Hf2Pd (I4/mmm): reaching a target in-plane stress by varying the biaxial strain in the (001) plane

The question here is at which biaxial strain in the (001) plane the in-plane stress of Hf2Pd (I4/mmm) reaches 1.5 GPa, within 0.2 GPa. Calculations with r2SCAN in the unnamed plane-wave code answer it. Keep in mind that we can only run the calculations at -1, -0.5, +0.5 and +1 %, so the answer has to be one of those settings.

A first run at -0.5 % gives -0.9 GPa.
The current result is too low, and more stretching needs more tensile stress. Putting those two together, the next setting to try was +1 %. It gave 1.9 GPa.
Now the target is caught between -0.5 % and +1 %, so +0.5 % comes next. It gives 0.9 GPa.
The search ends without a match. The target of 1.5 GPa falls between the results for the neighbouring settings +0.5 % and +1 %, and both miss it by more than the tolerance. +1 % comes closest, with 1.9 GPa. Interpolating linearly, the target would be reached at roughly +0.80 %.